The aim is to find which of 13 crystals of space group I4/mmm has a maximum zone-centre phonon frequency without LO shift of 365 cm⁻¹ within 30 cm⁻¹. Calculations with SevenNet-l3i5 in SevenNet 0.13.0 treat the candidates one after the other.

The table below gives the volume per atom of every candidate from earlier calculations.

```
candidate      volume per atom (Å³)
Co2Pt3Si10                    14.70
In4Cu                         23.83
Cd4CCl4                       20.42
Zr2HfCN2                      12.44
Hf3C2N                        12.32
AlNi7                         10.99
Ca2LiLaTi4O12                 11.79
K2ZnF4                        16.28
Mg3Zn2S5                      17.49
Pt2BC2                        10.93
Hf2Au                         20.64
BaCaAs                        33.41
BaMgAs                        33.40
```

The choice of candidates follows a trend seen in earlier results for crystals of space group I4/mmm. In these, a larger volume per atom usually comes with a lower maximum zone-centre phonon frequency without LO shift.

For Hf3C2N, the first candidate, the calculation gives 620 cm⁻¹. The result lies above the target, which points to Mg3Zn2S5 with its larger volume per atom of 17.49 Å³. It yields 284 cm⁻¹. A straight line through the last two results puts the target at a volume per atom of about 16.24 Å³. Of the remaining candidates, K2ZnF4 comes closest (16.28 Å³) and gives 385 cm⁻¹. This crystal fulfils the criterion, which concludes the search.